Which of 17 crystals that contain lanthanum has a density of 17.209 g/cm³, within 0.400 g/cm³? To answer this, the density is calculated for one candidate at a time with r2SCAN in the unnamed code. The table below gives the mean atomic mass of each candidate, which is available in advance.

```
candidate,structure,mean atomic mass (u)
SrLaPd4Ge4,Pmmn,94
LaIr3Ge2,P6/mmm,143
La4Pt4BiSb3,P-43m,159
LaAl2BiO6,P4_2/mcm,50
LaNbS4,I4_1/a,60
LaY3O6,Cm,50
KLaHfO4,P4/nmm,60
LaIr5,P6/mmm,183
LaZnSbO,P4/nmm,86
La2Ag17,R-3m,111
La2ScTiO6,I4/m,47
La2TiFeO6,Fm-3m,48
LaY2TiO6,P3m1,46
LaNi2P2,I4/mmm,64
La5Sb3,P6_3/mcm,132
LaNbS4,C2/c,60
La2Hf2O7,Fd-3m,68
```

Guided by earlier results for crystals that contain lanthanum, in which a higher mean atomic mass mostly came with a higher density, the search picks its candidates accordingly. The first candidate is La2Hf2O7, with a calculated density of 7.932 g/cm³. A higher mean atomic mass is needed after this low result, and LaIr5, at 183 u, is calculated next, giving 17.109 g/cm³. Since its value falls within the tolerance, this crystal is the one sought.